This section looks for the thickness of a film with (110) faces at which the electron affinity of ScAlN2 (P4/mmm) comes to 2.635 eV (to within 0.010 eV). The calculations use LDA in Quantum ESPRESSO 7.5. Calculations can be run only at the following settings: 6.4, 8.5, 10.7 and 12.8 Å.

We begin at 12.8 Å, which gives 2.760 eV. With the first setting already at the limit of the range and its result too high, every remaining candidate lies on one side. Next in line is 8.5 Å, with a result of 2.642 eV. The result falls within the tolerance, so no further runs are needed. In all, two runs were made.